The task: find the strain along [001] under uniaxial stress that gives SiO2 (C2/c) a uniaxial stress of −0.52 GPa, within 0.05 GPa. We calculate with PET-MAD-S 1.6 in UPET. Our data set gives results at -1.6, -0.8, +0.8 and +1.6 % only.

Run one uses +0.8 % and yields 0.30 GPa.

Physics points the way here: more stretching needs more tensile stress. With the value too high, we pick −1.6 %. The result is −0.49 GPa. That is close enough to −0.52 GPa, and we stop here after two runs.